Which of 11 crystals that contain scandium has a shear modulus of 82.6 GPa, within 5.0 GPa? Candidates are calculated one after another with PET-OMat-S in UPET. Earlier calculations give the mean nearest-neighbour distance of each candidate, as listed below.

```
candidate          mean nearest-neighbour distance (Å)
Sc2Ga2InN5 (R-3m)                                 2.22
YScAl8In2N12 (Cm)                                 1.95
ScTaRu2 (Heusler)                                 2.76
ScMnCoMo (P4mm)                                   2.59
ScVSi2 (Pmn2_1)                                   2.50
ScAlBi2 (R3m)                                     2.82
La7Sc (P-6m2)                                     3.62
Sc4InN5 (I4/m)                                    2.22
Sc2Al2InN5 (R3m)                                  2.16
ScMn2S3 (Immm)                                    2.58
Sc2GeTe4 (Cmme)                                   2.93
```

Earlier results for crystals that contain scandium show that those with a larger mean nearest-neighbour distance mostly have a lower shear modulus. This guides the choice among the candidates.

ScMnCoMo comes first. Its shear modulus is 65.9 GPa. Since the result falls short of the target, ScVSi2 follows, its mean nearest-neighbour distance being smaller at 2.50 Å. The result is 83.3 GPa. That value meets the target of 82.6 GPa, so this crystal is the one looked for.